**Matching a prescribed elastic constant C44 within crystals that contain cadmium**

Which of 12 crystals that contain cadmium has an elastic constant C44 of 24.49 GPa, to within 2.00 GPa? The elastic constant C44 is obtained candidate by candidate from PET-OMat-S calculations in UPET.

Earlier calculations give the volume per atom of each candidate, as listed in the following table.

```
candidate    structure  volume per atom (Å³)
Mg3Cd3TeS5        P3m1                26.086
CaZnCd2O4         P3m1                16.128
Mn3Cd2Ni3C2       P4mm                11.936
MgCd2SeS2         P3m1                26.335
Be2Cd5S7           R3m                22.667
CdSnSb2           P3m1                36.492
CdAu2Sn          F-43m                21.202
CdCoO2          P4/mmm                12.027
Zn2CdNi         P4/mmm                15.299
Mn2CdPdSb2         R3m                22.685
SrGa2CdPd       P4/nmm                22.478
Be3Cd2TeS4         R3m                20.064
```

In earlier work on crystals that contain cadmium, crystals with a larger volume per atom were mostly found to have a lower elastic constant C44. The search uses this tendency to select candidates. The initial calculation, for Be2Cd5S7, yields 18.71 GPa. The value lies below the target. The search therefore moves to Be3Cd2TeS4, with a smaller volume per atom of 20.064 Å³, and obtains 24.91 GPa. This crystal thus meets the target of 24.49 GPa within the tolerance and ends the search after two runs.